### Adjustment of biaxial strain in the (001) plane to reach a prescribed density for YPbPS (P4/mmm)

Sought is the biaxial strain in the (001) plane at which YPbPS (P4/mmm) has a density of 6.368 g/cm³, within 0.020 g/cm³. Calculations with PBE in Quantum ESPRESSO are used. The settings available for runs are limited to -4.5, -3, -1.5 and 0 %.

A first run is made at -4.5 %, giving 6.551 g/cm³.

It is known that stretching a crystal usually lowers its density. With the current value too high, -3 % was therefore chosen next, and 6.381 g/cm³ was obtained. With this, 6.368 g/cm³ is matched within the tolerance after two runs, and the search is closed.